## Screening crystals that contain bromine for a target effective hole mass

The question is which of 11 crystals that contain bromine has an effective hole mass of 1.041 mₑ, within 0.040 mₑ. I calculate the effective hole mass with optB88-vdW in SIESTA 5.4.2, one candidate at a time. I collected the band gap of the candidates from earlier calculations in the following table.

\begin{tabular}{lrr}
\hline
candidate & structure & band gap (eV) \\
\hline
Na5Br2Cl3 & Immm & 4.404 \\
LiBr & wurtzite & 5.022 \\
NaBr & rock salt & 4.262 \\
Ca2H2BrCl & P4mm & 4.096 \\
Na4Br3Cl & Pm-3m & 4.512 \\
TaBiBr8 & P2/m & 0.549 \\
SrSnBr4 & P4/nmm & 2.232 \\
K2BrCl & C2/m & 4.625 \\
CsGeI2Br & Pmm2 & 0.731 \\
KBr & rock salt & 4.574 \\
RbPbI2Br & Pmmm & 2.144 \\
\hline
\end{tabular}

My choice follows a trend from earlier results for crystals that contain bromine: a larger band gap mostly means a larger effective hole mass.

For SrSnBr4, the first candidate, I get 0.991 mₑ.

The value lies below the target, which points to a larger band gap. The next candidate is Ca2H2BrCl, with 4.096 eV, and it yields 0.853 mₑ.

Contrary to the rule, Ca2H2BrCl ends up further from the target. Band gap does not decide everything, and the search goes on. Since the result is below the target, I picked a crystal with a larger band gap: LiBr, at 5.022 eV. It gives 1.148 mₑ.

A linear estimate from the last two results points to a band gap near 4.686 eV. The closest remaining crystal is K2BrCl, at 4.625 eV, which gives 1.614 mₑ.

The result for K2BrCl moved away from the target, against the rule of thumb, so band gap is not the only factor. I continue the search. Since the result is above the target, I picked a crystal with a smaller band gap: NaBr, at 4.262 eV. It gives 1.003 mₑ.

This is the crystal I was looking for, so the search ends here.